### Finding the share of Si replaced by Ge at which Si (diamond) reaches a chosen lattice parameter a

This part asks at which share of Si replaced by Ge the lattice parameter a of Si (diamond) comes to 5.6625 Å, with a tolerance of 0.0070 Å. To answer this, calculations were run with r2SCAN in GPAW. Calculations can only be carried out at the following settings: 0, 12.5, 50, 87.5 and 100 %.

The search starts at 100 %, where the result is 5.6818 Å. Since the first result was too high and it came from the setting at the very end of the range, the search had to move in the only direction left. This led to 50 %, which gave 5.5586 Å.

From the last two runs, a straight line would reach the target near 92 %. Since the nearest available setting is 87.5 %, the next run uses it and gives 5.6486 Å. The search ends without a match. The results for 87.5 % and 100 % bracket the target of 5.6625 Å, but both are outside the tolerance, and there is no setting between them. The nearest result is 5.6486 Å, from 87.5 %. Drawing a straight line between the two results gives an estimate of about 93 % for the target.